This entry tracks a search for the biaxial strain in the (0001) plane that brings the mean nearest-neighbour distance of GaInSe2 (P-6m2) to 2.545 Å, within 0.001 Å, using PBE+D3(BJ) calculations in VASP. Bear in mind that we can only look at -1.6, -0.8, 0, +0.8 and +1.6 %, since those are the settings for which runs can be done here.

Starting from 0 %, the first result is 2.557 Å. The value so far is too high. Since stretching a crystal usually moves its atoms apart, the next setting to try is -1.6 %, which gives 2.545 Å. This is within the tolerance of the target, so the search stops here after two runs.